I ask which of 12 crystals of 5 elements has a Debye temperature of 393.46 K, within 10.00 K, and calculate the Debye temperature for one candidate at a time with PET-OMat-S in UPET 0.3.1. The following table collects the mean nearest-neighbour distances of the candidates, taken from earlier calculations.

| candidate | mean nearest-neighbour distance (Å) |
|---|---|
| Nb3Ni3Si2GeSn (Pm) | 2.4037 |
| YScAlGaN4 (Pm) | 1.9882 |
| K4Na2Al2AsP3 (Cm) | 2.8138 |
| Cd2Ge2Bi2AsP (C2) | 2.5704 |
| CeYZn2Cu2P4 (Pm) | 2.4829 |
| HfTiNbMoO8 (P2) | 1.9945 |
| ScAlGa3InN6 (R3) | 1.9669 |
| Ta2WMo3C3N3 (P31m) | 2.1732 |
| AlGa2InSb3As (Cm) | 2.6248 |
| MnFeCo2Ni2Pt2 (Pmmm) | 2.5664 |
| AlGaCu2Rh2Ru2 (P4mm) | 2.5728 |
| Sc2TaNbRu4Si4 (Pm) | 2.5332 |

Among crystals of 5 elements, a larger mean nearest-neighbour distance has mostly gone with a lower Debye temperature in earlier results. I let this guide which candidate to try. Beginning with Ta2WMo3C3N3, I get 557.27 K. That is too high, so I turn to a crystal with a larger mean nearest-neighbour distance: AlGaCu2Rh2Ru2, whose mean nearest-neighbour distance is 2.5728 Å. It gives 382.28 K. On a straight line through the last two results the target lies at a mean nearest-neighbour distance of about 2.5473 Å, so I go to Sc2TaNbRu4Si4, which comes nearest among the rest at 2.5332 Å. It yields 427.92 K. To bring the value down I take Cd2Ge2Bi2AsP, whose mean nearest-neighbour distance of 2.5704 Å is larger. It yields 175.15 K. Too low. I therefore pick MnFeCo2Ni2Pt2, whose mean nearest-neighbour distance is smaller at 2.5664 Å, and obtain 392.16 K. With this result the crystal matches the target, and I stop.